The aim is to find the pressure that gives Ta2O5 (Cmmm) a maximum zone-centre phonon frequency without LO shift of 876.37 cm⁻¹, to within 2.00 cm⁻¹. Runs with PBEsol in VASP 6.6.1 settle the question. Runs are available only at the following settings: 0, 1.5, 3, 4.5 and 6 GPa.

At 0 GPa, the starting point, the result is 855.02 cm⁻¹. Since the first value, taken at one end of the available settings, was too low, the remaining candidates all lie on a single side. Next comes 1.5 GPa, and it gives 865.97 cm⁻¹. The last two runs, joined by a straight line, give an estimate of about 2.9 GPa. The next run therefore goes to 3 GPa, the nearest available setting, giving 876.76 cm⁻¹. The result lies within the tolerance, and the search is finished.